Finding the share of Ge replaced by Hf that gives Si3Ge3N8 (Pm) a chosen density

I want to find the share of Ge replaced by Hf at which Si3Ge3N8 (Pm) has a density of 6.4 g/cm³, within 0.1 g/cm³. For this I use PET-OMat-S in UPET. My calculations are limited to the following settings: 0, 33.3, 66.7 and 100 %.

To start, I take 33.3 % and get 5.0 g/cm³. This falls short of the target. To see which way the value moves, I add a run at 66.7 % and get 5.8 g/cm³. A linear estimate based on the last two runs points to about 92 %. At 100 %, the nearest available setting, the result is 6.4 g/cm³. This is close enough to the target of 6.4 g/cm³, and the search ends after three runs.

All the runs I went through are set out below in the order in which they were done.

```
share replaced (%)  density (g/cm³)
33.3                            5.0
66.7                            5.8
100                             6.4
```